# Locating the biaxial strain in the (0001) plane at which MoTeS (R3m) attains a required volume per atom

Using UPET with PET-OMAD-S+D3(BJ), we determined which biaxial strain in the (0001) plane brings the volume per atom of MoTeS (R3m) to 18.548 Å³, allowing a deviation of 0.070 Å³. Runs are available at -3, -1.5, 0, +1.5 and +3 % and at no other settings.

At 0 %, the calculated value is 19.174 Å³.

The value obtained so far is too high. Since stretching a crystal usually gives it more volume, the next run was made at -3 %, which gives 18.411 Å³.

Since the target is bracketed by the runs at -3 % and 0 %, the next calculation was made at -1.5 %, within this interval, and yields 18.783 Å³.

Between the neighbouring settings -3 % and -1.5 % the result passes through the target of 18.548 Å³, but neither setting itself comes within the tolerance. The best available result is therefore that for -3 %, 18.411 Å³. On a linear interpolation, the target corresponds to about -2.4 %.